## Which biaxial strain in the (010) plane sets the maximum atomic spin moment of AlCo (Cm) to a given value

Calculations with PBEsol in VASP 6.6.1 were used to find the biaxial strain in the (010) plane at which the maximum atomic spin moment of AlCo (Cm) is 0.54 μB, within 0.02 μB. Only -2, -1, 0, +1 and +2 % can be run, and nothing in between.

A first run at 0 % yields 0.45 μB. The value is below target. To find the direction, a second run at +2 % gives 0.66 μB. A straight line through the last two runs hits the target at about +0.9 %. The nearest available setting is +1 %, which gives 0.54 μB. That meets the target: +1 % gives 0.54 μB, after three runs.